Among 15 films that contain gallium, which reaches a band gap of 1.67 eV to within 0.07 eV? Calculations with the unnamed code at the PBEsol level, one crystal at a time, decide it. Each candidate's mean nearest-neighbour distance, from earlier calculations:

```
candidate,crystal structure,film,mean nearest-neighbour distance (Å)
GaP(110),zinc blende,21.1 Å,2.344
GaAlAs2(11-20),R3m,10.0 Å,2.437
AlGa2N3(100),Imm2,4.7 Å,1.845
GaInAsP(010),Cm,10.2 Å,2.424
Al2GaAs3(11-20),P3m1,4.0 Å,2.394
ZnGaAgSe3(010),Cm,10.0 Å,2.415
ScAlGaN3(11-20),P3m1,8.1 Å,1.903
Ga4Ru3(001),C2/m,9.6 Å,2.470
AlGa3InP5(11-20),R3m,7.8 Å,2.353
TiGa3(111),Cu3Au type,6.8 Å,2.715
AlGaIn2P4(010),Cm,10.0 Å,2.393
Ga3Pt2(0001),P-3m1,5.3 Å,2.579
GdGa2InO6(100),–,"13 Å, Gd at the surface",1.903
GaIn2AsP2(010),Cc,18.5 Å,2.432
GaCl2(001),Pnna,14.2 Å,2.312
```

Among films that contain gallium, a larger mean nearest-neighbour distance has mostly gone with a smaller band gap in earlier results. The choice follows this.

Starting with Ga4Ru3(001), the band gap comes out as 0.00 eV.

Below the target, hence ScAlGaN3(11-20) next, whose mean nearest-neighbour distance of 1.903 Å is smaller. Result: 1.84 eV.

Above the target, hence GaCl2(001) next, whose mean nearest-neighbour distance of 2.312 Å is larger. Result: 3.56 eV.

The result for GaCl2(001) went against the expected trend, so factors besides the mean nearest-neighbour distance matter. The search goes on. Since the value is too high, we pick GaIn2AsP2(010) with its larger mean nearest-neighbour distance (2.432 Å) and obtain 0.93 eV.

The last two results, joined by a straight line, suggest a mean nearest-neighbour distance of roughly 2.398 Å. The remaining candidate nearest to it, Al2GaAs3(11-20) at 2.394 Å, yields 1.73 eV.

The target, 1.67 eV, is met within tolerance, so the search ends with this crystal after five runs.